## Worked example: choosing among films with (100) faces by work function

In this exercise we search among 15 films with (100) faces for one whose work function is 4.51 eV within 0.07 eV. Each candidate is calculated in turn with PBE in VASP 6.6.1.

The table below lists, for each candidate, the mean nearest-neighbour distance obtained in earlier calculations.

```
candidate,crystal structure,film,mean nearest-neighbour distance (Å)
TiTaSi4(100),Amm2,5.3 Å,2.4956
Co2MoB4(100),Immm,7.6 Å,1.9194
NiPtSiGe(100),P2_1,9.7 Å,2.4100
CoNi3Si3Sn(100),–,"8 Å, Sn at the surface",2.3068
CaSn(100),Cmcm,4.8 Å,3.0280
Ti4NbN5(100),I4/m,6.8 Å,2.0028
Zr2InNi2(100),P4/mbm,7.2 Å,2.5842
CoCu(100),C2/m,12.3 Å,2.4419
Fe2Ni3(100),C2/m,10.8 Å,2.4544
Ni3Sn(100),Pmmn,8.6 Å,2.5572
ZrTiCoSi2(100),I-4m2,5.7 Å,2.4621
TiNbO4(100),Cmmm,10.0 Å,1.9316
Sn(100),I4_1/amd,5.9 Å,2.9655
TiSi2(100),Fddd,6.0 Å,2.4915
NbMo(100),Cmmm,9.7 Å,2.7059
```

Earlier results for films with (100) faces show that mean nearest-neighbour distance and work function mostly move in opposite directions, so that a larger mean nearest-neighbour distance tends to go with a smaller value of work function. We use this to guide the choice among the candidates. We start with CoNi3Si3Sn(100), for which the calculation gives 4.60 eV. This is too high, so we turn to a crystal with a larger mean nearest-neighbour distance: NiPtSiGe(100), whose mean nearest-neighbour distance is 2.4100 Å. It gives 4.66 eV. This time the rule of thumb fails: NiPtSiGe(100) lies further from the target than before, so the mean nearest-neighbour distance cannot be all that counts. The search continues. Since the result is too high, we choose TiSi2(100), whose mean nearest-neighbour distance of 2.4915 Å is larger. The calculation gives 3.99 eV. A linear estimate from the last two points places the target at a mean nearest-neighbour distance of roughly 2.4282 Å. We therefore take CoCu(100) (2.4419 Å), the nearest of those left, and obtain 4.83 eV. Since the result is too high, we choose ZrTiCoSi2(100), whose mean nearest-neighbour distance of 2.4621 Å is larger. The calculation gives 4.00 eV. The value lies below the target, so the next candidate should have a smaller mean nearest-neighbour distance. We take Fe2Ni3(100), with 2.4544 Å, and obtain 4.54 eV. We have therefore found the crystal we were looking for, after six runs in total.